The task: among 12 crystals of space group Pm-3m that contain oxygen, find one with a volume per atom of 22.19 Å³, within 0.50 Å³. Each candidate takes an r2SCAN calculation in the unnamed code, run one after another. The mean atomic mass of every candidate is already known:

```
candidate,mean atomic mass (u)
CdHg3O4,97
MgZn3O4,36
Li8S3O,14
Mg3ZnO4,25
NbO,54
Zr3HfO8,48
VBe3O4,18
Lu4O,143
Y3GaO,70
Sr3PbO4,67
Sr3NiO4,48
Ca3SiO,33
```

Earlier results show a rule for crystals of space group Pm-3m that contain oxygen: if the mean atomic mass is higher, the volume per atom is mostly larger too. The choice follows this rule. We start with Sr3PbO4. Its volume per atom comes out as 17.27 Å³. This lies below the target. A crystal with a higher mean atomic mass comes next, namely Y3GaO (70 u), and the result is 20.60 Å³. Too low. We pick a crystal with a higher mean atomic mass, CdHg3O4 (97 u), and get 14.02 Å³. Against the rule of thumb, CdHg3O4 took us away from the target. The mean atomic mass alone does not decide the result, so the search goes on. Since the value is too low, the next candidate has a higher mean atomic mass: Lu4O with 143 u, giving 21.97 Å³. This crystal meets the target within the tolerance, and the search ends after four runs.